We looked for the pressure at which Sr2ZnMoO6 (Fm-3m) has a maximum zone-centre phonon frequency without LO shift of 815.72 cm⁻¹, to within 2.00 cm⁻¹, using PBE in VASP. Only the settings 0, 2.5, 5 and 7.5 GPa were available for the runs.

Starting at 7.5 GPa, we obtained 847.13 cm⁻¹. After the first run at the end of the range gave too high a value, the only settings left were on one side of it. We ran 5 GPa next. The result was 832.22 cm⁻¹. A straight line through the last two runs reached the target at about 2.2 GPa. The nearest available setting was 2.5 GPa, which gave 815.94 cm⁻¹. That result met the target of 815.72 cm⁻¹, and no further runs were made.